The question is at which strain along [100] under uniaxial stress the transverse strain of TaMoN (P4/nmm) reaches 0.5 %, within 0.1 %. We answer it with PET-MAD-S 1.6 calculations in UPET. The available runs are at -1.6, -0.8, +0.8 and +1.6 % only.

Starting from -0.8 %, we obtain 0.2 %.

So far the result is too low. The physics helps here: a crystal that is stretched in one direction usually shrinks across it. Following that, we run -1.6 % and obtain 0.5 %.

This is close enough to 0.5 %, within the tolerance. The search ends after two runs.